A value of the share of Al replaced by Li is looked for at which the mean nearest-neighbour distance of CaAl2 (cubic Laves) lies within 0.005 Å of 2.979 Å. The calculations are done in VASP 6.6.1 with PBEsol. Runs are restricted to a fixed set of settings, namely 0, 25, 62.5, 87.5 and 100 %.

A value of 3.236 Å is found in the first run, which is made at 100 %. A value that is too high was found at the first setting, which lies at the edge of the available range. All remaining candidates are on one side of it. 62.5 % is therefore chosen, and the result is 3.014 Å.

Since the last step was in the right direction but too short, the next run is made at 25 %, further along. It gives 2.982 Å. The target is therefore met within the tolerance, and the search ends here after three runs.